### Search among crystals that contain tantalum for a set mean nearest-neighbour distance

Search among 9 crystals that contain tantalum for a mean nearest-neighbour distance of 2.0836 Å, tolerance 0.0300 Å. Method: PBE in CP2K 2026.2, one candidate per run.

The search starts from the known mean atomic mass of each crystal, listed here.

| candidate | mean atomic mass (u) |
|---|---|
| TaNbSb2 (Cm) | 129 |
| Ta2Nb2WC5 (R-3m) | 79 |
| LaTaPb2O6 (C2/m) | 83 |
| SrTaSbO6 (F-43m) | 54 |
| Ta2WCN2 (P3m1) | 98 |
| TaNbC2 (Pmmn) | 74 |
| TaNiGe (P4/nmm) | 104 |
| ZrTa (P-3m1) | 136 |
| TaNb3AsP3 (Cm) | 78 |

In earlier results for crystals that contain tantalum, mean atomic mass and mean nearest-neighbour distance mostly rise together. A higher mean atomic mass points to a larger mean nearest-neighbour distance. The next candidate is picked on that basis.

1. Start: TaNbSb2, with a mean nearest-neighbour distance of 2.8131 Å.
2. Too high. We choose TaNbC2, with a lower mean atomic mass of 74 u. It gives 2.2177 Å.
3. A linear estimate puts the target at about 62 u in mean atomic mass. The nearest candidate left is SrTaSbO6, with 54 u. Result: 2.0696 Å.

That matches the target of 2.0836 Å. This is the crystal sought.